Targeting a specified mean nearest-neighbour distance in ZnCdSeS (P3m1) through control of pressure

The aim is to find the pressure at which the mean nearest-neighbour distance of ZnCdSeS (P3m1) reaches 2.3765 Å, within 0.0040 Å. This is determined by a series of MACE-MPA-0+D3(BJ) calculations in MACE. Within this study, a crystal can be evaluated at 0, 2, 4 and 6 GPa only.

At 0 GPa, the initial calculation yields 2.4525 Å. The result up to this point is too high. Given that pressure usually brings the atoms closer together, the setting 4 GPa is examined next. It gives 2.3998 Å.

According to a linear estimate based on the last two runs, the target should be met at about 5.8 GPa. At 6 GPa, the nearest setting that can be used, the result is 2.3784 Å. This is within the tolerance around the target, and no further runs are needed. The search required three runs in total.